Solution sheet: biaxial strain in the (0001) plane and the volume per atom of Si7Sn3 (R3m)

For Si7Sn3 (R3m), the volume per atom should be 24.8 Å³, within 0.1 Å³. Which biaxial strain in the (0001) plane gives this? GFN1-xTB calculations in tblite 0.8.0 are used to find out. We can run the calculation at -2.4, -1.6, -0.8 and 0 % only.

We begin at -1.6 % and get 24.2 Å³.

At this point the value is too low. The next setting follows from a known fact: stretching a crystal usually gives it more volume. So we take 0 %. This gives 24.8 Å³. The result is close enough to 24.8 Å³. The search ends after two runs.